Adjusting the mean nearest-neighbour distance of C (diamond) by varying the share of C replaced by Si

The question is at which share of C replaced by Si the mean nearest-neighbour distance of C (diamond) reaches 1.5538 Å, within 0.0400 Å. Calculations with PBE in SIESTA provide the answer. Only the settings 0, 25, 50, 87.5 and 100 % can be examined, as the runs are restricted to these values.

Starting at 100 %, the calculation gives 2.3782 Å. With the first run placed at one end of the range of settings and its result too high, the remaining candidates all lay on one side, and the following run, at 50 %, gave 1.9044 Å. From the last two runs, a linear estimate puts the target at roughly 13 %. The closest setting that can be used is 25 %, where the value is 1.7055 Å. A straight line through the last two results reaches the target at about 6 %. The nearest available setting is 0 %, which gives 1.5550 Å. This lies within the tolerance, and the search ended there.

The runs described above are listed in the following table in the order in which they were carried out.

| share replaced (%) | mean nearest-neighbour distance (Å) |
|---|---|
| 100 | 2.3782 |
| 50 | 1.9044 |
| 25 | 1.7055 |
| 0 | 1.5550 |